So, for MgH2 (rutile), we're looking for the pressure where the effective electron mass comes out at 0.53 mₑ, within 0.01 mₑ. Each run is a PBE+D4 calculation in VASP 6.6.1. Before guessing, remember that the setting can only be 0, 4, 8 and 16 GPa, because those are the runs we are able to do.

At 0 GPa, the first calculation comes out at 0.49 mₑ. Because the first run used an extreme setting and undershot, every remaining candidate lies on the same side. Next up is 8 GPa, and it comes out at 0.56 mₑ.

A straight line through the last two runs hits the target at about 4.6 GPa. The nearest available setting is 4 GPa, and there we get 0.53 mₑ. That is within the tolerance, so we stop.